### Biaxial strain in the (001) plane as a means of adjusting the volume per atom of HfO2 (Pca2_1)

Calculations with PBEsol in Quantum ESPRESSO 7.5 were used to find the biaxial strain in the (001) plane at which HfO2 (Pca2_1) has a volume per atom of 10.91 Å³, within 0.02 Å³. Calculations are available only at -1.5, -0.75, 0, +0.75 and +1.5 %.

The first run, at 0 %, gave 11.01 Å³. So far the result is too high. It is known that stretching a crystal usually gives it more volume. The search therefore moves to -0.75 %. There the value is 10.90 Å³.

This meets the tolerance. In total, the search required two runs. An interpolation between the runs places the exact value of 10.91 Å³ at about -0.682 %.